Here we search 13 films that contain zirconium for a minimum direct gap of 2.27 eV, to within 0.10 eV. Each candidate is calculated in turn with PBEsol, using the unnamed plane-wave code. Here is the mean nearest-neighbour distance for each candidate, taken from earlier calculations.

```
candidate,crystal structure,film,mean nearest-neighbour distance (Å)
ZrGe2O6(10-11),–,"12 Å, O at the surface",1.8752
Zr2Ge4SeO11(10-11),–,"12 Å, Se at the surface",1.9054
Zr5Si5S4O16(001),–,"13 Å, S at the surface",1.7976
ZrTiO4(100),I-4m2,3.9 Å,1.8947
ZrInAgTe3(010),P2_1/m,4.1 Å,2.7532
Ba2ZrO4(100),I4/mmm,10.4 Å,2.2207
ZrSO(101),P4/nmm,9.3 Å,2.2616
Zr4P4C(100),I4/mmm,4.6 Å,2.3503
CaZrS3(010),Pnma,3.7 Å,2.4463
ZrSiO4(001),–,"13 Å, O at the surface",1.7347
Zr2AuIrSn2(11-20),R3m,4.5 Å,2.6236
Zr2SO3(100),–,"10 Å, S at the surface",2.1084
Zr3S2O4(100),–,"8 Å, S at the surface",2.1225
```

Among films that contain zirconium, a larger mean nearest-neighbour distance has mostly gone with a smaller minimum direct gap in earlier results. That is used here to pick candidates.

Candidate one is Zr2AuIrSn2(11-20), and it gives 0.19 eV. That is too low, so a crystal with a smaller mean nearest-neighbour distance is next: Zr2SO3(100), whose mean nearest-neighbour distance is 2.1084 Å. It gives 1.63 eV. A straight line through the last two results puts the target at a mean nearest-neighbour distance of about 1.8794 Å. Of the crystals left, ZrGe2O6(10-11) comes nearest, at 1.8752 Å, and gives 3.26 eV. Above target. Next is Zr2Ge4SeO11(10-11), chosen for its larger mean nearest-neighbour distance (1.9054 Å), and it gives 2.31 eV. That is a match, which ends the search after four runs.